We search 12 crystals of space group P2_1/c that contain oxygen for a volume per atom of 10.034 Å³, within 0.200 Å³, calculating one candidate after another with SevenNet-l3i5 as implemented in SevenNet. We already know the mean atomic mass of each candidate, collected in the table below.

| candidate | mean atomic mass (u) |
|---|---|
| HfVO4 | 48.90 |
| TaNbO4 | 56.31 |
| Ba2Sb2O5 | 66.46 |
| TiO2 | 26.62 |
| SnSiO4 | 35.13 |
| GeTe2O6 | 47.09 |
| Ca2TaBiO6 | 56.61 |
| ScAl2InO6 | 30.97 |
| HfSnO4 | 60.20 |
| HfTiO4 | 48.39 |
| LuScAl2O6 | 36.99 |
| YNbO4 | 40.97 |

Among crystals of space group P2_1/c that contain oxygen, earlier results indicate that the mean atomic mass and the volume per atom tend to rise together. This is used to guide the choice.

We begin with HfVO4, whose volume per atom comes out as 11.505 Å³. Too high, so a lower mean atomic mass is called for. The next choice is LuScAl2O6, at 36.99 u, and it yields 11.265 Å³. That is too high, so we turn to a crystal with a lower mean atomic mass: SnSiO4, whose mean atomic mass is 35.13 u. It gives 10.129 Å³. That makes it the crystal the search was after, and it ends after three runs.